### Ionisation energy across a set of films that contain silicon

We search 12 films that contain silicon for an ionisation energy of 8.2 eV, within 0.1 eV, calculating one candidate at a time with r2SCAN in VASP. The geometries were taken from an earlier relaxation with LDA. The following table gives each candidate with its band gap, taken from earlier calculations.

```
candidate,crystal structure,film,band gap (eV)
SiGeO4(100),P-42_1m,8.5 Å,3.83
MgSiO3(001),Pnma,9.5 Å,4.29
Si2N2O(110),–,"14 Å, N at the surface",4.33
SiC(110),zinc blende,"9.2 Å, H-capped",2.40
Si15Sb2N18(0001),–,"7 Å, Sb at the surface",1.80
Si3N4(0001),–,"7 Å, N at the surface",2.32
LiSi2N3(110),Cmc2_1,13.7 Å,4.21
SiO2(001),P4_12_12,10.3 Å,4.39
Si2GeN4(010),P2_1/m,7.4 Å,1.29
SiSn(100),Pmma,"16.6 Å, H-capped",0.82
NaAlSi(100),P4/nmm,4.1 Å,0.58
Si6SbN5O3(110),–,"14 Å, Sb at the surface",0.84
```

Since earlier results for films that contain silicon mostly pair a larger band gap with a higher ionisation energy, the candidates are chosen accordingly.

1. The first candidate is LiSi2N3(110), with an ionisation energy of 5.8 eV.
2. This is too low, so a crystal with a larger band gap is next: SiO2(001), with a band gap of 4.39 eV. It gives 8.2 eV.

The crystal matches the target value 8.2 eV within the tolerance, which ends the search.